# Finding a crystal with a specified formation energy among crystals of space group I4mm

We ask which of 10 crystals of space group I4mm has a formation energy of −2.6096 eV/atom, within 0.1000 eV/atom. We compute the formation energy for one candidate at a time with PBEsol in VASP 6.6.1. The following table gives the known mean atomic mass for all candidates.

```
candidate   mean atomic mass (u)
LaLuMgO4                      57
LaRhPb3                      173
K4Li4Te3S                     50
ZrHfIn6                      120
BaSrTiO4                      48
LaScNiO4                      44
K4Mg4SbAs3                    50
LaNiPtSi2                     90
HfRuMoN3                      70
Na2InAgO2                     50
```

Earlier results for crystals of space group I4mm show that a higher mean atomic mass mostly goes with a higher formation energy. This trend guides the choice of candidates. Na2InAgO2 is calculated first. The result is −0.8356 eV/atom. Since the value is above the target, we try LaScNiO4, with a lower mean atomic mass of 44 u. This gives −2.5411 eV/atom. It matches −2.6096 eV/atom within the tolerance. The search ends after two runs.